I am searching for the biaxial strain in the (110) plane that brings the in-plane stress of AlRu (CsCl type) to 5.7 GPa, within 0.6 GPa. Each run is an LAK calculation in VASP. For this, I am restricted to runs at -1.6, -0.8, +0.8 and +1.6 %.

The first run, at −1.6 %, gives −7.0 GPa. The current value is too low, and more stretching needs more tensile stress. That points me to −0.8 %, which came out at −3.3 GPa. Drawing a straight line through the last two points puts the target near +1.15 %. At +0.8 %, the nearest available, the result is 3.0 GPa. By a straight line through the last two results, the target lies at about +1.49 %. I ran the nearest setting, +1.6 %, and got 5.8 GPa. Good enough: the result is within tolerance, and I made four runs in total.